Calculations with LAK in VASP 6.6.1 are used to find the pressure at which ReB2 (P6_3/mmc) has a density of 12.774 g/cm³, within 0.010 g/cm³. The workflow accepts 0, 2, 4 and 8 GPa as settings and no others.

The search starts at 0 GPa, where the result is 12.488 g/cm³. The result is too low, and because pressure raises the density, the search moves to 4 GPa. This run gives 12.630 g/cm³. Drawing a straight line through the last two results puts the target near 8.1 GPa. The next run uses 8 GPa and gives 12.768 g/cm³. This value is close enough to the target, and the search stops here.